The question is which biaxial strain in the (0001) plane gives Y2CdP2Br2 (R3m) a mean nearest-neighbour distance of 2.7146 Å, to within 0.0020 Å, and it is answered by PBE calculations in CP2K. Here the available settings are -1.5, -0.75, 0, +0.75 and +1.5 %, and results exist for no others.

The first run, at 0 %, gives 2.6909 Å. The result up to now is too low. It is known that stretching a crystal usually moves its atoms apart, so the setting should be changed in that sense, and we therefore try +1.5 %, obtaining 2.7136 Å. The result agrees with 2.7146 Å to within the tolerance, and no further runs are needed.